The aim here is to find the pressure at which ZrNCl (R-3m) has a lattice parameter c of 27.23 Å, give or take 0.10 Å, using calculations with PBE+D3(BJ) in VASP 6.6.1. Only certain settings are open to the calculations here, namely 0, 1.5, 3, 4.5 and 6 GPa.

The opening run is made at 0 GPa and returns 27.53 Å. Because pressure usually shortens the lattice parameters, a value that is too high points towards 3 GPa. Running that setting yields 26.49 Å. A straight line through the last two runs reaches the target at about 0.9 GPa. The nearest available setting is 1.5 GPa, which gives 26.90 Å. The search ends without a match. The target of 27.23 Å lies between the results for 0 GPa and 1.5 GPa, which are neighbouring settings, but neither comes within the tolerance. The closer of the two is 0 GPa, at 27.53 Å, and a straight line between the two results would reach the target at about 0.7 GPa.